### Picking one of the crystals of space group P-4m2 that contain oxygen by its band gap

Which of these 12 crystals of space group P-4m2 that contain oxygen has a band gap of 1.8 eV, within 0.1 eV? To find out, I calculate the band gap for one candidate at a time with PBE in the unnamed code.

Earlier calculations give the volume per atom for every candidate, as follows:

| candidate | volume per atom (Å³) |
|---|---|
| Zn2InO | 17.7 |
| Ti3SnO8 | 12.3 |
| Zn5CdO6 | 13.0 |
| Bi2Te2O | 29.7 |
| ZnCd3O4 | 15.6 |
| HfTi3O8 | 10.5 |
| HfSi3O8 | 20.1 |
| TiSn3O8 | 13.6 |
| Zr3SiO8 | 11.0 |
| Ca2O | 27.5 |
| In2Sb3O | 26.3 |
| Mg2SO | 16.9 |

What helps here is that, for crystals of space group P-4m2 that contain oxygen, earlier results show a larger volume per atom mostly going with a smaller band gap. I picked candidates on that basis. I started with ZnCd3O4, which gave 0.0 eV. That is too low, so the next candidate has a smaller volume per atom: HfTi3O8, with 10.5 Å³. It gave 2.4 eV. Drawing a straight line through the last two results, the target should lie near a volume per atom of 11.8 Å³. The closest remaining candidate is Ti3SnO8 (12.3 Å³), which gave 2.1 eV. A linear estimate from the last two results points to a volume per atom of about 14.1 Å³. I took TiSn3O8, the nearest of those left with 13.6 Å³, and got 1.8 eV. Since that is close enough to 1.8 eV, this crystal is the one the search was meant to find, and the search ends after four runs.